Searching over the biaxial strain in the (100) plane for a wanted minimum direct gap in Si2GeN4 (Pm)

The question is at what biaxial strain in the (100) plane the minimum direct gap of Si2GeN4 (Pm) equals 3.506 eV, give or take 0.009 eV. Each run is a PBEsol calculation in GPAW 26.7.0. Calculations can be done at -1, -0.5, 0, +0.5 and +1 % and at no other setting.

We start at 0 % and get 3.610 eV. The value is above the target. To see which way the setting acts, we try −0.5 % and get 3.650 eV. Drawing a straight line through the last two results gives roughly +1.30 %. The nearest setting we can use is +1 %, and it gives 3.504 eV. Good enough. The search is finished.